The aim is to find the pressure at which Ba2SrTi3O9 (Cmmm) reaches a lattice parameter c of 3.892 Å, to within 0.006 Å. We use PBEsol calculations, run in GPAW 26.7.0. The settings we can compute are limited to 0, 5, 10 and 20 GPa.

To begin with, we calculate at 0 GPa and get 3.954 Å.
With the value too high at this point, the physics helps: pressure usually shortens the lattice parameters. Following that, the next setting is 5 GPa, which gave 3.920 Å.
The linear estimate from the last two runs is about 9.1 GPa. The nearest setting we can use is 10 GPa, and it gives 3.889 Å.
With that, the result is within the tolerance and the search is done.